The search covers 15 crystals of three elements and looks for an elastic constant C11 of 148.4 GPa within 7.0 GPa. Each candidate is calculated in turn with PET-OMAD-S in UPET. From earlier calculations, the candidates have the following values of mean nearest-neighbour distance:

| candidate | mean nearest-neighbour distance (Å) |
|---|---|
| AlGa3P4 (R3m) | 2.3567 |
| In7CuAu4 (P-43m) | 2.7649 |
| Li2CdPt (F-43m) | 2.7251 |
| LiSc2Rh (Heusler) | 2.8025 |
| Sn2CS (P6_3/mmc) | 2.5317 |
| Zn3CuAg (P3m1) | 2.4791 |
| BiPO4 (I4_1/a) | 1.7038 |
| Zr3CN (R3c) | 2.2648 |
| Ga3InAs4 (P-43m) | 2.4858 |
| Hg2TeSe (P-4m2) | 2.7124 |
| BaZrO3 (I4/mcm) | 2.2453 |
| Mg7Te6Se (R-3m) | 2.9114 |
| Ni2NF (P-4m2) | 1.8660 |
| LaAgSb2 (P4/nmm) | 3.0245 |
| HfAgSi2 (P4/nmm) | 2.6776 |

Earlier results for crystals of three elements indicate that those with a larger mean nearest-neighbour distance mostly have a lower elastic constant C11, and the search uses this.

First, BiPO4 is calculated. Its elastic constant C11 is 215.5 GPa.

Too high. A candidate with a larger mean nearest-neighbour distance is next, BaZrO3 (2.2453 Å), which gives 251.8 GPa.

The result for BaZrO3 moved away from the target, against the rule of thumb, so mean nearest-neighbour distance is not all that counts. The search continues. To lower the result, LiSc2Rh is tried, with a larger mean nearest-neighbour distance of 2.8025 Å. It gives 134.2 GPa.

From a straight line through the last two runs, the target lies near a mean nearest-neighbour distance of 2.7352 Å. Li2CdPt (2.7251 Å) is nearest among the rest and gives 75.6 GPa.

The step to Li2CdPt led away from the target, which shows that mean nearest-neighbour distance is only a rough guide. The search proceeds. Next, with a smaller mean nearest-neighbour distance: AlGa3P4 (2.3567 Å), giving 147.5 GPa.

This crystal is the one sought, and the search ends.